This search concerned the thickness of a film with (11-20) faces needed for ZnSiN2 (P3m1) to reach an ionisation energy of 4.956 eV, within 0.040 eV. The ionisation energy was calculated with PBEsol, using SIESTA 5.4.2. These calculations were based on structures that had earlier been relaxed with PBE. Runs could be performed only at 4.6, 7.7, 10.7 and 13.8 Å.

A first run was made at 4.6 Å and gave 5.656 eV. Since the first run was at the limit of the range and gave too high a value, every remaining candidate lay on one side of it. The following run used 7.7 Å and returned 5.234 eV. Continuing in the same direction as the last step, a run at 13.8 Å gave 4.952 eV. The search was therefore finished, having reached 4.956 eV within the tolerance.

Each run described above appears in the table below, ordered by when it was made.

| thickness (Å) | ionisation energy (eV) |
|---|---|
| 4.6 | 5.656 |
| 7.7 | 5.234 |
| 13.8 | 4.952 |